# Screening sheets that contain arsenic for a target ionisation energy

Among 13 sheets that contain arsenic, one with an ionisation energy of 5.449 eV, within 0.060 eV, is sought. The ionisation energy is obtained with r2SCAN in GPAW, one candidate per run.

For each candidate, the band gap from earlier calculations is given below.

```
candidate	band gap (eV)
GaAs	0.643
Sb2AsPS8	1.232
Ga3As2N	0.653
Sb2AsPSe8	0.749
SnAsSe	2.053
As2Te3	0.621
PbAsSe	0.994
BiAsTe2Se	0.676
SiAs	2.040
SbAsI6	2.292
AsI3	2.469
BAs	0.979
Cr2AsPS8	0.854
```

The choice is guided by earlier results for sheets that contain arsenic: a higher ionisation energy is mostly found where the band gap is larger. Starting with BiAsTe2Se, the result is 5.276 eV. The result is too low, so the next candidate has a larger band gap: Cr2AsPS8, at 0.854 eV. It gives 6.230 eV. On a linear estimate, the target corresponds to a band gap of about 0.708 eV. Among the candidates not yet tried, Sb2AsPSe8 is closest with 0.749 eV. Its result is 5.481 eV. This crystal is the one that was looked for, and the search ends here.